## A survey of crystals that contain titanium for a chosen mean nearest-neighbour distance

The aim is to identify one of 13 crystals that contain titanium with a mean nearest-neighbour distance of 2.1325 Å, accurate to 0.0300 Å, and MACE-MPA-0 calculations in MACE 0.3.16 are carried out candidate by candidate. Listed below is the known mean atomic mass of each candidate crystal.

```json
[
  {"candidate": "TiSiSn2O8 (P-1)", "mean atomic mass (u)": 36.8},
  {"candidate": "Li2TiCoO4 (P-1)", "mean atomic mass (u)": 23.1},
  {"candidate": "ScTiIn2O6 (I4/m)", "mean atomic mass (u)": 41.8},
  {"candidate": "Hf2Ti4SiGeO16 (I222)", "mean atomic mass (u)": 37.7},
  {"candidate": "Ti2SiPbO6 (P4/mmm)", "mean atomic mass (u)": 42.7},
  {"candidate": "Zr2HfTiSe8 (Pmm2)", "mean atomic mass (u)": 86.7},
  {"candidate": "Mg4HfTiO8 (C2/m)", "mean atomic mass (u)": 32.3},
  {"candidate": "Ti4Cu3Ir (P4/mmm)", "mean atomic mass (u)": 71.8},
  {"candidate": "TiGe2O6 (C2)", "mean atomic mass (u)": 32.1},
  {"candidate": "Zr2TiNbO8 (Pmmm)", "mean atomic mass (u)": 37.6},
  {"candidate": "TiCdN2 (I-42d)", "mean atomic mass (u)": 47.1},
  {"candidate": "Ba3HfTi2O9 (Pmm2)", "mean atomic mass (u)": 55.3},
  {"candidate": "TiGeO4 (I-4m2)", "mean atomic mass (u)": 30.7}
]
```

For crystals that contain titanium, earlier results show that the mean atomic mass and the mean nearest-neighbour distance mostly rise together, with a higher mean atomic mass usually coinciding with a larger mean nearest-neighbour distance, and the search made use of this.

The first candidate is Li2TiCoO4, whose mean nearest-neighbour distance comes out as 1.9880 Å. Because the last value is too low, TiGe2O6 is chosen next for its higher mean atomic mass of 32.1 u, yielding 1.7651 Å. With TiGe2O6 the search moves away from the target, which indicates that the mean atomic mass alone does not decide the outcome. As the result falls short of the target, the search turns to a crystal with a higher mean atomic mass, namely Ba3HfTi2O9 (55.3 u), and obtains 2.1338 Å. The crystal thus satisfies the requirement, and the search concluded after three runs.